We want to find the pressure at which the lattice parameter b of Sr2TaBiO6 (Pmm2) reaches 7.655 Å, within 0.020 Å. To answer this, we run PET-OMat-S calculations in UPET. Calculations can be run only at the settings 0, 2, 4, 6 and 8 GPa.

We start with 0 GPa and obtain 7.901 Å. We know that pressure usually shortens the lattice parameters. With the current value too high, this points to 4 GPa as the next setting, and the run there gives 7.703 Å. The direction was right, but the target is not yet reached. Going on to 6 GPa, we obtain 7.610 Å. The search ends without a matching setting. The settings 4 GPa and 6 GPa are neighbours, and the target of 7.655 Å lies between their results, but neither result falls within the tolerance. The closer of the two is 6 GPa, with 7.610 Å. A straight line between the two results would reach the target at about 5.0 GPa.